The task is to find, among 12 crystals that contain palladium, one with a shortest interatomic distance of 2.05 Å ± 0.03 Å. Candidates are calculated one after another with PBEsol in the unnamed code.

As a guide, the mean atomic mass of each candidate, already known, is listed in the following table.

```
candidate   structure  mean atomic mass (u)
Sn4Pd            Ccce                116.25
SrPd3O4         Pm-3n                 58.86
YPd3       Cu3Au type                102.04
CuPd        CsCl type                 84.98
PdGe        rock salt                 89.53
BaPdS2           Cmcm                 76.97
InPd2            Pnma                109.22
PdCl2        fluorite                 59.11
CrPdO2           R-3m                 47.60
Pd2Ge           P-62m                 95.16
ScPd        CsCl type                 75.69
PdSb        NiAs type                114.09
```

Earlier results for crystals that contain palladium show that those with a higher mean atomic mass mostly have a larger shortest interatomic distance. This guides the choice of the next candidate.

Starting with PdCl2, the calculated shortest interatomic distance is 2.67 Å.

The value is too high, so the search turns to a lower mean atomic mass: CrPdO2, at 47.60 u, gives 1.95 Å.

The value is too low. We move to a higher mean atomic mass and take SrPd3O4 (58.86 u), which gives 2.05 Å.

With this the search is complete. This crystal meets the target of 2.05 Å within the tolerance.